The task is to find the pressure at which VWAs2Cl2 (P-6m2) has a mean nearest-neighbour distance of 2.5287 Å, to within 0.0010 Å. The answer is sought through PBE+D3(BJ) calculations in GPAW. Only the settings 0, 2, 4 and 6 GPa may be used for the runs.

The initial run is made at 2 GPa and gives 2.5372 Å. Given that pressure usually brings the atoms closer together, a value that is too high points towards 4 GPa. The run at that setting gives 2.5286 Å. That result lies within the tolerance, and the search is complete. An interpolation between the runs places the exact value of 2.5287 Å at about 3.98 GPa.